Using PBEsol in VASP, we search for the strain along [001] under uniaxial stress at which the minimum direct gap of AlInO3 (C2/m) equals 2.454 eV within 0.006 eV. The available settings are limited to 0, +1.5, +3 and +4.5 %.

At +3 %, the first run gives 2.513 eV. The value is too high, but a single run cannot tell which way to move. At +4.5 % we get 2.450 eV. The result meets the target of 2.454 eV within tolerance, and the search is complete.